Finding the biaxial strain in the (0001) plane at which ZnCd5Se3S3 (P3m1) reaches a chosen strain normal to the plane

In this example we ask at which biaxial strain in the (0001) plane the strain normal to the plane of ZnCd5Se3S3 (P3m1) reaches 0.278 %, within 0.060 %. We answer the question with calculations using Stillinger-Weber in LAMMPS. It should be kept in mind that runs are possible at -1, -0.5, +0.5 and +1 % and at no other settings.

We begin at +0.5 % and obtain -0.322 %. The current value is too low. From physics we expect the following: a crystal that is stretched in a plane usually gets thinner across it. Following this, we continue with -1 % and obtain 0.617 %. The last two runs define a straight line, which crosses the target at approximately -0.46 %. At the nearest available setting, -0.5 %, we obtain 0.310 %. Since this value is close enough to the target of 0.278 %, the search is complete. It took three runs.